The problem is to find which of 15 crystals of four elements has a band gap of 3.629 eV, within 0.100 eV. The band gap is calculated with PBE in the unnamed code, for one candidate at a time. Earlier work has established the formation energy of all candidates. The values are as follows.

<table>
<tr><th>candidate</th><th>structure</th><th>formation energy (eV/atom)</th></tr>
<tr><td>YScNb2O8</td><td>P2</td><td>-3.10</td></tr>
<tr><td>La2YAlO6</td><td>P4/mmm</td><td>-3.06</td></tr>
<tr><td>Zn4Cd4SeS7</td><td>P3m1</td><td>-0.70</td></tr>
<tr><td>HfNbSiO6</td><td>Imm2</td><td>-2.39</td></tr>
<tr><td>ZnCdIN</td><td>R3m</td><td>0.24</td></tr>
<tr><td>Mg2ZrHfS6</td><td>R3</td><td>-1.48</td></tr>
<tr><td>Sc2Si3N4O3</td><td>P-42_1m</td><td>-1.90</td></tr>
<tr><td>NaZr2BiO6</td><td>Amm2</td><td>-2.56</td></tr>
<tr><td>Sr2MgWO6</td><td>I4/m</td><td>-2.75</td></tr>
<tr><td>ZnCuIN</td><td>R3m</td><td>0.48</td></tr>
<tr><td>LiIn2CuS4</td><td>I-4</td><td>-0.72</td></tr>
<tr><td>AlIn2As2N</td><td>Imm2</td><td>-0.13</td></tr>
<tr><td>ZrTiSi2Ge2</td><td>F222</td><td>-0.48</td></tr>
<tr><td>GeBiSbTe4</td><td>P2</td><td>-0.06</td></tr>
<tr><td>VCrCd2Pt2</td><td>Cm</td><td>0.11</td></tr>
</table>

Since earlier results for crystals of four elements show that a higher formation energy mostly accompanies a smaller band gap, we let the formation energy guide the choice.

The first candidate is GeBiSbTe4. Its band gap comes out as 0.000 eV. As the result is too low, we proceed to La2YAlO6, whose formation energy of -3.06 eV/atom is lower. The calculation gives 1.878 eV. This is too low, so a crystal with a lower formation energy is taken next: YScNb2O8, with a formation energy of -3.10 eV/atom. It gives 3.560 eV. This meets the requirement, and the search is complete after three runs.